## Setting the strain along [0001] under uniaxial stress to obtain a target transverse strain for NbB2 (P6/mmm)

Our question concerns NbB2 (P6/mmm): what strain along [0001] under uniaxial stress brings its transverse strain to 0.293 %, give or take 0.030 %? To find out, we run MACE-MPA-0 calculations in MACE. Keep in mind that runs are available only at -1, -0.5, +0.5 and +1 %, so the answer has to be one of these values.

We begin with a run at +0.5 %, which gives -0.155 %.

Our current result is too low, and we know that a crystal that is stretched in one direction usually shrinks across it. This tells us which side of the range to search, and the next run, with -1 %, gives 0.311 %.

This result is within the tolerance, which completes the search.